### Looking for a crystal with a chosen shear modulus among crystals that contain selenium

Among 8 crystals that contain selenium, I searched for the one whose shear modulus is 30.33 GPa, with a tolerance of 0.60 GPa. I calculated the shear modulus for each candidate in turn using PBEsol in VASP.

For each candidate, the volume per atom is known from earlier calculations, as shown in the following table.

| candidate | structure | volume per atom (Å³) |
|---|---|---|
| Mg4Se3S | P3m1 | 25.195 |
| BeSe | NiAs type | 14.477 |
| MgCu2SiSe2S2 | Fmm2 | 19.845 |
| Al2GaInSe6 | R3 | 21.821 |
| Cu2HgSiSe4 | I-42m | 22.132 |
| Zn6Te3Se2S | P31m | 24.568 |
| Ni3Pb2Se2 | R-3m | 18.222 |
| AlAgSeS | I2_12_12_1 | 22.268 |

For crystals that contain selenium, earlier results suggest that the shear modulus is mostly lower when the volume per atom is larger. I used this rule to pick candidates.

The first candidate I calculated was Ni3Pb2Se2, and its shear modulus came out as 27.56 GPa. Since the result was below the target, I moved to a smaller volume per atom and tried BeSe (14.477 Å³), which gave 30.92 GPa. This crystal matches the target of 30.33 GPa within the tolerance, which ended my search.